The question is which strain along [111] under uniaxial stress brings the birefringence of MgO (rock salt) to -0.0111, within 0.0006. Calculations with LDA in Quantum ESPRESSO 7.5 answer it. The set of possible settings is limited to -2.4, -1.6, -0.8 and 0 %.

At 0 %, the first result is 0.0000. The first setting lay at the edge of the range. The resulting value was too high. The search could only continue in one direction. It continued with −1.6 %. The value there is -0.0084. Fitting a straight line to the last two points puts the target at about −2.11 %. The run at −2.4 %, the nearest option, gives -0.0112. This is within the tolerance. The search ends.